**Determination of the biaxial strain in the (0001) plane at which VN (NiAs type) attains a prescribed density**

Calculations with GFN1-xTB, performed with tblite, are used to establish at which biaxial strain in the (0001) plane the density of VN (NiAs type) comes to 6.71 g/cm³ within 0.01 g/cm³. The settings open to calculation are restricted to -1, -0.5, 0, +0.5 and +1 %.

The search is begun at -1 %, where 6.78 g/cm³ is obtained. Because the current result is too high and stretching a crystal usually lowers its density, the search proceeds to 0 %. The value found there is 6.67 g/cm³. A straight line through the last two runs reaches the target at about -0.36 %. The nearest available setting is -0.5 %, which gives 6.73 g/cm³. No setting meets the tolerance. The settings -0.5 % and 0 % are neighbours, and their results enclose the target of 6.71 g/cm³ without either coming close enough. Of the two, -0.5 % comes closest, giving 6.73 g/cm³. Interpolating linearly between them, the target would be reached at about -0.33 %.

A summary of every run described so far is provided below, with the runs listed in the order in which they were made.

```
strain (%)  density (g/cm³)
-1                     6.78
0                      6.67
-0.5                   6.73
```